A crystal with a chosen density among crystals of two elements

We search 10 crystals of two elements for a density of 6.7 g/cm³, within 0.3 g/cm³, calculating one candidate at a time with PBE in VASP. The mean atomic mass of each candidate is already known and listed below.

```
candidate	mean atomic mass (u)
NaMo3 (Cu3Au type)	78
ReP2 (P4mm)	83
AgS (zinc blende)	70
Be3Tl (P6_3/mmc)	58
W2S (antifluorite)	133
SnSe (P4/mmm)	99
Mg2Cl (P3_121)	28
SiF (Pmmn)	24
Hf3C4 (Cmmm)	83
BeH4 (Im-3m)	3
```

Within crystals of two elements, earlier results link a higher mean atomic mass to a higher density in most cases. This points the search to the next candidate. For Mg2Cl, calculated first, the result is 1.9 g/cm³. The result is below the target. We turn to AgS, whose mean atomic mass is higher at 70 u, and obtain 5.0 g/cm³. A straight line through the last two results puts the target at a mean atomic mass of about 93 u. Of the remaining candidates, SnSe comes nearest, with 99 u, and it gives 6.6 g/cm³. The search stops here, since this crystal meets the requirement. It took three runs.